Here is our question. At which strain along [100] under uniaxial stress does the minimum direct gap of AlGa2InAs4 (Pm) reach 0.590 eV, within 0.010 eV? We answer it with r2SCAN calculations in VASP. Keep in mind that only a few settings are available. They are -1.5, -0.75, 0, +0.75 and +1.5 %.

First we try -1.5 %. We obtain 0.756 eV. The first run sat at one end of the range of settings, and its result came out too high. That leaves settings on one side only. The next run, at 0 %, gives 0.647 eV. Let us use a straight line through the last two results. It suggests about +0.78 %. The closest setting we can run is +0.75 %. The result there is 0.594 eV. That is what we wanted. The target of 0.590 eV is reached within the tolerance, and the search ends after three runs.